Calculations with SevenNet-l3i5 in SevenNet are used to answer one question: at which biaxial strain in the (11-20) plane does YScAl2O6 (P-3m1) reach a density of 4.10 g/cm³, within 0.01 g/cm³? The available settings are limited to -0.8, 0, +0.8 and +1.6 %. Other settings cannot be computed.

We start at 0 %. The result is 4.17 g/cm³. Here the result is too high. Since stretching a crystal usually lowers its density, we can tell where to look rather than guess. The next run uses +1.6 %, and it yields 4.10 g/cm³. That value is near enough to the target, so we stop after two runs.